This section asks which pressure gives Cr (bcc) a Fermi velocity of 5.804 ×10⁵ m/s, within 0.009 ×10⁵ m/s. Each run is an r2SCAN calculation in VASP 6.6.1. Runs can be carried out at 0, 3, 6 and 9 GPa but not in between or beyond these settings.

The first run, at 0 GPa, gives 5.673 ×10⁵ m/s. Next came 6 GPa, which gave 5.800 ×10⁵ m/s. It was chosen because the first run, made at the outermost setting, had produced a value that was too low, leaving only the settings on one side. That is within the tolerance, so the search stops here.